The task is to find the strain along [0001] under uniaxial stress at which GaN (wurtzite) has a volume per atom of 11.81 Å³, within 0.01 Å³. I use PET-OMat-S in UPET for the calculations. I can only run the calculations at 0, +0.8, +1.6 and +2.4 %, so the answer must be picked from these settings.

My first run, at 0 %, gives 11.75 Å³. The value so far is too low. Since stretching a crystal usually gives it more volume, I know which side to search on, and I try +0.8 % next. It gives 11.82 Å³. That is within the tolerance, which ends the search.